Selection from crystals that contain lithium by volume per atom

We search 8 crystals that contain lithium for one with a volume per atom of 12.06 Å³ to within 0.40 Å³, computing each candidate in turn with r2SCAN+D3(BJ)-ATM in the unnamed plane-wave code. The table lists each candidate with its known mean atomic mass.

```
candidate   structure  mean atomic mass (u)
SrLiO2         P4/mmm                    32
Na3LiH4         Pm-3m                    10
Li2MgZrO4       I-4m2                    24
Na2LiRh3O6       C2/m                    38
LiCl        rock salt                    21
Li3PO4           Pnma                    14
Li2In2SeS3         C2                    52
Li3AlGa2S6         C2                    32
```

Among crystals that contain lithium, previous calculations indicate that those with a higher mean atomic mass tend to have a larger volume per atom. The search uses this trend. The search begins with Li2In2SeS3. Its calculated volume per atom is 23.25 Å³. This is too high, so a crystal with a lower mean atomic mass follows: LiCl, with 21 u. It gives 16.33 Å³. Too high: the next candidate needs a lower mean atomic mass. Na3LiH4, at 10 u, yields 12.22 Å³. The search ends with Na3LiH4, whose result of 12.22 Å³ matches 12.06 Å³ after three runs.